This section determines the share of Na replaced by Li at which the volume per atom of NaI (rock salt) reaches 27.5 Å³, within 0.4 Å³, using PBEsol calculations in VASP 6.6.1. Runs can be carried out at 0, 25, 75 and 100 %, and at no other setting.

The opening run is made at 100 % and gives 25.7 Å³. The value from the first run, made at the end of the available range, is too low. The search accordingly moves to the settings that remain on one side, beginning with 25 %, which gives 31.3 Å³. A linear estimate from the last two results places the target near 76 %. The closest setting available, 75 %, yields 27.7 Å³. This is within the tolerance, and the search ends after three runs.